The task: find, among 10 crystals with the rock-salt structure that contain nitrogen, a crystal whose Debye temperature is 963 K within 20 K. We run r2SCAN in VASP 6.6.1, one candidate at a time. For each candidate, the mean nearest-neighbour distance is already known from earlier calculations, as listed here.

```
candidate  mean nearest-neighbour distance (Å)
ScN                                       2.25
LaN                                       2.65
AlN                                       2.02
YN                                        2.45
InN                                       2.33
VN                                        2.05
ThN                                       2.58
TiN                                       2.12
PaN                                       2.47
GaN                                       2.11
```

We can use what is known for crystals with the rock-salt structure that contain nitrogen. In earlier results, those with a larger mean nearest-neighbour distance mostly had a lower Debye temperature, so that is how we pick.

We start with YN: 631 K. The result falls short, so we pick ScN, whose mean nearest-neighbour distance is smaller at 2.25 Å. We get 912 K. Too low. We move to a smaller mean nearest-neighbour distance and take TiN, with 2.12 Å, which gives 957 K. The search stops with this crystal, since it is the one we were looking for.